At which biaxial strain in the (100) plane does the density of ReMoP2Cl2 (Cm) hit 6.703 g/cm³, within 0.020 g/cm³? We find out by running PBE+D3(BJ) calculations in VASP 6.6.1. Keep in mind that the calculations can only be done at -4.5, -3, -1.5 and 0 %.

Our first run is at 0 %. It comes out at 6.571 g/cm³. So far the result is too low. We know that stretching a crystal usually lowers its density, so that points to -1.5 % as the next setting. It gives 6.708 g/cm³.

That is inside the tolerance, so the search stops here after two runs. Interpolated between runs, the setting for exactly 6.703 g/cm³ comes to about -1.45 %.